# Locating the strain along [1-100] under uniaxial stress at which GaInN2 (P3m1) attains a target maximum zone-centre phonon frequency without LO shift

Calculations with MACE-MPA-0 (MACE) are used to find the strain along [1-100] under uniaxial stress that brings the maximum zone-centre phonon frequency without LO shift of GaInN2 (P3m1) to 644.9 cm⁻¹, within 0.6 cm⁻¹. Calculations are available only at the following settings: -4.5, -3, -1.5 and 0 %.

An initial run at 0 % gives 633.7 cm⁻¹. An extreme setting was tried first. Its result was too low, which leaves only the settings on one side of it. Of these, −3 % is run next and gives 642.2 cm⁻¹. The linear estimate is −4.0 %. The nearest setting, −4.5 %, is calculated next and gives 644.9 cm⁻¹. With this result inside the tolerance, the search concludes after three runs.